Calculations with r2SCAN+rVV10 in the unnamed code, done for one candidate at a time, are used to find which of 12 crystals that contain indium has a volume per atom of 12.7 Å³, within 0.7 Å³. Known values of mean atomic mass for all candidates:

```
candidate,structure,mean atomic mass (u)
In2CdSiO6,P-6m2,46.6
Sc3AlInN5,R3m,34.7
ScInGe2S5,P3m1,51.7
In2CuAgSe4,I-4,89.6
ZnInAsTe,R3m,95.7
InCuAg2,I4/mmm,98.5
In8CoCuPd2,I4/mmm,104.5
In2GeTe4,R3m,116.1
YScInN3,P3m1,48.5
AlIn3N4,R-3m,53.4
Ga3In3TeSe5,Cm,89.7
InB5PN5,P3m1,22.5
```

Guiding the choice is a trend seen in earlier results for crystals that contain indium: a higher mean atomic mass mostly goes with a larger volume per atom. First comes In2CuAgSe4, whose volume per atom comes out as 25.8 Å³. This is too high, so a crystal with a lower mean atomic mass comes next: Sc3AlInN5, whose mean atomic mass is 34.7 u. It gives 10.9 Å³. From a linear estimate through the last two results, the target lies near a mean atomic mass of 41.3 u. The closest remaining candidate is In2CdSiO6, at 46.6 u, which gives 12.5 Å³. Since the result falls within the tolerance of the target, this crystal is the answer and the search ends.